### Minimum direct gap of HfPtS4 (P2/m) as a function of biaxial strain in the (100) plane

The biaxial strain in the (100) plane is varied until the minimum direct gap of HfPtS4 (P2/m) equals 0.86 eV to within 0.01 eV. Each run is a calculation with PBE in CP2K 2026.2. The atomic positions and cell parameters were fixed at the result of a preceding relaxation with rev-vdW-DF2. Calculations are available only at the following settings: -3.6, -2.4, -1.2 and 0 %.

The search begins at -3.6 %, where the result is 0.81 eV. With the first run placed at the limit of the range and its value below the target, the choice of direction is fixed. The workflow proceeds to -2.4 %, for which the result is 0.87 eV. This value agrees with the target of 0.86 eV within the tolerance, so no further run is required.